## Finding the pressure that gives PbS (rock salt) the wanted density

The goal is a density of 8.076 g/cm³ for PbS (rock salt), with a tolerance of 0.040 g/cm³, and the setting we vary is the pressure. Each run is a PBE calculation in GPAW 26.7.0. Runs exist for 0, 1.5, 3 and 6 GPa. Those are the only settings we can pick from.

Our first setting is 0 GPa, and it gives 7.356 g/cm³. The value so far is too low. We know that pressure raises the density, so the next setting should lie on the side that corrects this. That points to 3 GPa, which gives 7.740 g/cm³.

Using a straight line through the two latest runs, we'd expect the target at about 5.6 GPa. We run the nearest setting, 6 GPa, and get 8.074 g/cm³. So the result falls within the tolerance, and the search is finished after three runs.